Sought: a crystal among 10 films with (001) faces whose electron affinity is 5.6 eV, within 0.2 eV. The electron affinity is obtained with PBE in VASP 6.6.1, for one candidate at a time.

The band gap of each candidate, known from earlier calculations, is listed in the following table.

```
candidate     crystal structure    film  band gap (eV)
TiS2(001)                 Fd-3m   9.6 Å            0.2
GeSnO4(001)              I4_1/a  10.9 Å            1.1
Ba2HfO4(001)             I4/mmm  20.3 Å            2.7
BaSiN2(001)                Cmce   3.8 Å            1.3
RuTe2(001)                 Pa-3  12.9 Å            0.3
SrLaI4(001)                C2/c  12.4 Å            0.2
SrO(001)              rock salt  13.0 Å            2.4
RuP4(001)                   P-1  11.7 Å            0.2
BaZrS3(001)                Pnma   3.5 Å            0.7
SrMgO2(001)                Pnma  11.4 Å            2.7
```

A trend known from earlier results for films with (001) faces was used: a larger band gap mostly goes with a smaller electron affinity. The calculation for the first candidate, RuTe2(001), yields 4.5 eV. The last value lies below the target. Moving to a smaller band gap, TiS2(001) (0.2 eV) is calculated, and 5.7 eV is obtained. The target 5.6 eV is thereby met, so this crystal was taken as the one looked for.